The aim is to find, among 10 crystals that contain oxygen, one with a band gap of 2.87 eV, within 0.20 eV. Candidates are calculated one at a time with revPBE+D3(BJ) in SIESTA. Structures used here come from an earlier relaxation with PBEsol.

The mean atomic mass of each candidate is already known and is listed below.

| candidate | structure | mean atomic mass (u) |
|---|---|---|
| Sn3CO8 | Cmmm | 41.34 |
| SiO2 | P6_3/mmc | 20.03 |
| ZnAl2O4 | spinel | 26.19 |
| Bi4PIO4 | C2/m | 105.78 |
| MgGeO3 | C2/m | 28.99 |
| LaGaO3 | R-3c | 51.33 |
| Mg4ZnO5 | I4/mmm | 24.26 |
| SiGeO4 | P2_1 | 27.45 |
| MgZn4Cd3O8 | P3m1 | 46.94 |
| Si2GeO6 | C222 | 24.98 |

For crystals that contain oxygen, earlier results indicate that the band gap is mostly smaller where the mean atomic mass is higher, which informs the choice of candidate.

1. For the first candidate, MgZn4Cd3O8, the result is 0.59 eV.
2. Too low. Next comes SiO2, whose mean atomic mass is lower at 20.03 u, and it gives 6.35 eV.
3. The last two results, joined by a straight line, suggest a mean atomic mass near 36.29 u. Next is Sn3CO8 (41.34 u), the closest remaining, with 0.00 eV.
4. A straight line through the last two results puts the target at a mean atomic mass of about 31.71 u. Of those left, MgGeO3 comes nearest (28.99 u), and it gives 2.94 eV.

This matches the target of 2.87 eV within the tolerance, and after four runs the crystal sought has been found.